Which of 11 crystals with the bcc structure has a Fermi velocity of 8.28 ×10⁵ m/s, within 0.40 ×10⁵ m/s? We calculate the Fermi velocity for one candidate at a time, with rSCAN in VASP. We start from the volume per atom values of the candidates, which come from earlier calculations:

```
candidate  volume per atom (Å³)
Ag                       17.367
Li                       21.126
Pt                       15.513
Zr                       22.805
Au                       17.636
Ni                       10.492
In                       26.490
Nb                       18.232
Mo                       15.623
Fe                       11.647
Bi                       31.203
```

We can use a trend from earlier results: in crystals with the bcc structure, a larger volume per atom usually comes with a higher Fermi velocity.

The first candidate is Ag, with a Fermi velocity of 14.38 ×10⁵ m/s. This lies above the target. A crystal with a smaller volume per atom comes next, namely Ni (10.492 Å³), and the result is 3.75 ×10⁵ m/s. A linear estimate from the last two results points to a volume per atom near 13.422 Å³. The closest remaining candidate is Fe, at 11.647 Å³, which gives 4.37 ×10⁵ m/s. Since the value is too low, the next candidate has a larger volume per atom: Mo with 15.623 Å³, giving 8.37 ×10⁵ m/s. That is close enough to the target of 8.28 ×10⁵ m/s, so this crystal is the answer.